# Search over thickness of a film with (110) faces for a target minimum direct gap in PbTe (rock salt)

Using the unnamed code with LDA, we look for the thickness of a film with (110) faces at which the minimum direct gap of PbTe (rock salt) comes to 0.647 eV, to within 0.020 eV. At settings other than 4.5, 9, 13.5 and 18.1 Å, no runs can be done.

Starting at 4.5 Å yields 1.118 eV. Starting from an extreme setting gave a value that was too high. That leaves settings on one side only, and 9 Å comes next, with a result of 0.851 eV. Not yet far enough. At 18.1 Å, further along, the value is 0.651 eV. This falls within the tolerance, so the search for 0.647 eV ends with three runs.